Calculations with PBE+D3(BJ) in VASP were used to find the strain along [010] under uniaxial stress at which CdGeI4 (Pm) has a mean nearest-neighbour distance of 2.9890 Å, within 0.0006 Å. Runs can be performed at -2.25, -1.5, -0.75 and 0 %, and at no other setting.

The first run, at 0 %, gave 3.0007 Å. So far the result is too high. It is known that stretching a crystal usually moves its atoms apart. The search therefore moves to −1.5 %. There the value is 2.9928 Å. From the last two runs, a linear estimate puts the target at about −2.22 %. The run at the nearest setting, −2.25 %, yielded 2.9887 Å. This meets the tolerance. In total, the search required three runs.